The task is to find, among 9 point defects in crystals that contain oxygen, one whose change in volume per atom is 1.4 % within 0.1 %. Candidates are calculated one by one with LDA, using VASP 6.6.1. As a starting point, the distance to the site's neighbours of each candidate is taken from earlier calculations and shown in the table.

\begin{tabular}{lrrr}
\hline
candidate & crystal structure & defect & mean distance to neighbours (Å) \\
\hline
Mg3Zn5O8 & Amm2 & 20\% Ni & 1.92 \\
GaIn3O6 & R3 & Si-doped, cell of 40 atoms & 1.84 \\
HfTiO4 & P-42\_1m & Zr-doped, cell of 24 atoms & 2.07 \\
LuScTiGeO6 & R3 & Hf-doped, cell of 40 atoms & 2.10 \\
MgO & rock salt & Na-doped, cell of 32 atoms & 2.19 \\
LiNbO3 & R3c & Zr-doped, cell of 40 atoms & 2.07 \\
GaInO3 & R3c & Ge-doped, cell of 40 atoms & 1.96 \\
Ag2O & Pn-3m & H-doped, cell of 24 atoms & 1.86 \\
SnSiO4 & Pc & Al-doped, cell of 24 atoms & 1.79 \\
\hline
\end{tabular}

Previous results for point defects in crystals that contain oxygen indicate that a larger distance to the site's neighbours mostly comes with a larger change in volume per atom. Candidates are chosen with this in mind.

A first calculation, for H-doped Ag2O, yields a change in volume per atom of -6.7 %.

Being too low, the value points to a larger distance to the site's neighbours. Accordingly, Na-doped MgO (2.19 Å) is calculated next, giving 1.5 %.

The crystal sought is therefore this one, found within the tolerance of the target after two runs.